# Screening crystals of space group P4mm by elastic constant C44

Of 15 crystals of space group P4mm, we looked for one with an elastic constant C44 of 119 GPa to within 5 GPa, calculating the elastic constant C44 with MACE-MPA-0 in MACE for one candidate at a time.

Each candidate's volume per atom, taken from earlier calculations, is given in the table.

```
candidate   volume per atom (Å³)
Al3CoNiRu                  12.46
Ti2V2SiGe                  14.69
Ti2SnPb3O9                 14.64
Al3Ni2Cu                   12.58
NaLiFe2Sb2                 20.49
TiCo3Ru3Mo                 13.08
MnFeNi3Pt3                 13.41
CuBiO2                     15.43
Mn2FeNi4Pt                 12.06
TiIrRuW                    14.99
Ta5Co11                    12.77
SmYAu2Bi4                  27.07
TiIr3Ru3Mo                 14.56
SrNbRu2Si2                 19.87
BaCaNb2O6                  13.85
```

In earlier results for crystals of space group P4mm, the elastic constant C44 was mostly lower when the volume per atom was larger. The candidates were chosen with this in mind. The search began with BaCaNb2O6, at 42 GPa. This was too low, so the next candidate had a smaller volume per atom: Mn2FeNi4Pt, at 12.06 Å³. It gave 120 GPa. That matched the target of 119 GPa, so the search stopped after two runs.